The aim is a crystal with a band gap of 3.268 eV, within 0.100 eV, chosen from 10 crystals that contain magnesium. Candidates are calculated one by one with r2SCAN in GPAW. For each candidate the formation energy is already available from earlier calculations. I list them here.

```
candidate  structure  formation energy (eV/atom)
MgZnAsCl        P3m1                      −0.678
MgZn3Se4       P-4m2                      −0.997
Mg2SO         P4/mmm                      −1.937
SrMg2Pb       P4/mmm                      −0.114
Mg2CrMoN4      P-6m2                      −0.905
MgSnBi2          R3m                      −0.033
Mg3CdS4           Cm                      −1.462
MgBe2P2        P-3m1                      −0.583
Mg2CdWSe6       Imm2                      −0.564
MgMn6Ge6      P6/mmm                      −0.143
```

Earlier results for crystals that contain magnesium show that those with a higher formation energy mostly have a smaller band gap. I use this to guide my choice.

My first choice is MgMn6Ge6, with a result of 0.000 eV.

Too low, then. I move to Mg3CdS4, whose formation energy is lower at −1.462 eV/atom, and get 3.206 eV.

This is near enough to 3.268 eV, and I take this crystal as the one sought.